# Cd2TeSe (P3m1) with the biaxial strain in the (0001) plane varied to match a required density

The exercise asked at which biaxial strain in the (0001) plane the density of Cd2TeSe (P3m1) reached 5.398 g/cm³, within 0.010 g/cm³. Calculations with PET-MAD-S 1.6 in UPET were used to answer it. Calculations were limited to the settings -1.5, 0, +1.5 and +3 %.

We began at 0 % and obtained 5.589 g/cm³. At this stage the value was too high. It is known that stretching a crystal usually lowers its density. The search therefore continued with +3 %, and the result was 5.402 g/cm³. The value was within the tolerance of the target, which ended the search.